# Crystals of space group C2/m screened by formation energy

Target: a formation energy of −1.38 eV/atom within 0.08 eV/atom. Candidates: 10 crystals of space group C2/m. Calculations: PBE+D3(BJ), CP2K 2026.2, one at a time. The table lists the volume per atom of each candidate as obtained in earlier calculations.

\begin{tabular}{lr}
\hline
candidate & volume per atom (Å³) \\
\hline
BiSb3Te6 & 32.4 \\
Li2MgGeO4 & 9.0 \\
SbBr3 & 34.2 \\
Mg2SnBr6 & 29.0 \\
InSbTe3 & 31.3 \\
LiBiCl4 & 25.5 \\
LiBiI4 & 36.5 \\
ZnGeO3 & 10.8 \\
Lu2AlGaO6 & 11.1 \\
LiBiBr4 & 29.6 \\
\hline
\end{tabular}

Earlier results for crystals of space group C2/m show that those with a larger volume per atom mostly have a higher formation energy. This guides the choice among the candidates.

First candidate: LiBiBr4, with a formation energy of −1.23 eV/atom. Too high. Next candidate, smaller in volume per atom: Mg2SnBr6 (29.0 Å³), with −1.43 eV/atom. This meets the target of −1.38 eV/atom, so the search ends with this crystal.